## Films with (11-20) faces: screening for a target surface energy

This entry records a search among 14 films with (11-20) faces for one with a surface energy of 0.98 J/m², to within 0.01 J/m². Candidates are calculated one after another using Stillinger-Weber in LAMMPS 22 Jul 2025. The candidates and their mean nearest-neighbour distance, as obtained in earlier calculations, are as follows.

```
candidate           crystal structure    film  mean nearest-neighbour distance (Å)
Cd2TeS(11-20)                     R3m   8.7 Å                                 2.60
Cd3HgTe3Se(11-20)                 R3m  11.3 Å                                 2.73
Zn3CdHgS5(11-20)                  R3m   7.8 Å                                 2.39
CdHgS2(11-20)                    P3m1   8.3 Å                                 2.53
ZnCdTe2(11-20)                   P3m1   6.6 Å                                 2.68
CdHg4S5(11-20)                    R3m   8.3 Å                                 2.53
Cd5SeS4(11-20)                    R3m   8.5 Å                                 2.53
ZnHg2SeS2(11-20)                 P3m1  10.4 Å                                 2.47
Zn4CdTeSe4(11-20)                 R3m   8.2 Å                                 2.49
ZnCd2TeSe2(11-20)                P3m1   8.8 Å                                 2.57
Zn2Cd3Te3S2(11-20)                R3m   8.5 Å                                 2.56
Cd2SeS(11-20)                     R3m   8.4 Å                                 2.55
CdSe(11-20)                  wurtzite  10.8 Å                                 2.62
Zn5Te3Se2(11-20)                  R3m   8.4 Å                                 2.54
```

Previous results for films with (11-20) faces point to an opposing tendency, namely that a larger mean nearest-neighbour distance mostly accompanies a lower surface energy. This informs the choice.

Starting with Cd2TeS(11-20), the result was 0.66 J/m².

The value lies below the target. The next calculation was for Zn3CdHgS5(11-20), which has a smaller mean nearest-neighbour distance (2.39 Å), and the result was 0.97 J/m².

This identifies the crystal in question, and no further candidates were examined.